Here's the question. At what biaxial strain in the (001) plane does the density of Ti2N2O (Cc) reach 4.482 g/cm³, within 0.009 g/cm³? We answer it with PBE calculations in VASP. The choices are -3.6, -2.4, -1.2 and 0 %. Those are the only settings we can run.

At 0 %, the result is 4.359 g/cm³. That's our starting point.

So far the value is too low. We know that stretching a crystal usually lowers its density. So the next setting is −1.2 %. It gives 4.422 g/cm³.

The straight line through the last two results reaches the target near −2.3 %. So next is −2.4 %, the closest we have. That gives 4.485 g/cm³.

That is close enough to 4.482 g/cm³. The search is done after three runs.